The target is a maximum zone-centre phonon frequency without LO shift of 256.86 cm⁻¹, within 20.00 cm⁻¹. There are 12 crystals of space group Pmm2 to choose from. Candidates are calculated one by one, using PET-MAD-S 1.6 in UPET. The mean atomic mass is already available for all candidates. The table gives it.

| candidate | mean atomic mass (u) |
|---|---|
| ZrHfTi2N4 | 52.7 |
| TaRuP2 | 86.0 |
| TiWSi2 | 72.0 |
| In4Sb3P | 106.9 |
| Zn3CdTe3S | 90.4 |
| HfTi2NbSi4 | 59.9 |
| SiGe2Sn | 73.0 |
| Sc2AlGaN4 | 30.3 |
| SiGeSn2 | 84.5 |
| CuAg2Sn | 99.5 |
| InSbAsP | 85.6 |
| In4AsP3 | 78.4 |

Earlier results cover crystals of space group Pmm2. In them, the maximum zone-centre phonon frequency without LO shift is mostly lower where the mean atomic mass is higher. This helps decide which candidate to try.

1. The first calculation is for In4AsP3. It gives a maximum zone-centre phonon frequency without LO shift of 325.56 cm⁻¹.
2. This lies above the target. A higher mean atomic mass should help. InSbAsP is taken next, with a mean atomic mass of 85.6 u. The result is 254.94 cm⁻¹.

The search ends here. This crystal is the one sought.